Finding the biaxial strain in the (100) plane that gives Pt5RuSiGe2 (Pm) a chosen volume per atom

I wanted to know at which biaxial strain in the (100) plane the volume per atom of Pt5RuSiGe2 (Pm) reaches 15.53 Å³, within 0.01 Å³. I answered this with calculations using PBE in Quantum ESPRESSO. Calculations are possible at -2, -1, 0, +1 and +2 % only, and at no other setting.

The first run, at 0 %, gives 15.46 Å³. So far the value is too low. Since stretching a crystal usually gives it more volume, I moved to +1 %, which gives 15.53 Å³. The result meets the target of 15.53 Å³ within the tolerance, so the search ends after two runs.